Calculations with PBEsol in GPAW are used to find a biaxial strain in its plane for NbMoTe2Se2 (single layer). At that setting, the film height should equal 3.923 Å within 0.006 Å. Runs are possible at -3, -1.5, 0, +1.5 and +3 %, and at no other setting.

A first calculation at 0 % yields 3.959 Å.

The value is too high, but one run gives no direction. A further run at +1.5 % is needed. It yields 3.922 Å.

The target is reached at +1.5 %, with 3.922 Å. In total, two runs were needed.

An interpolation between the runs places the exact value of 3.923 Å at about +1.46 %.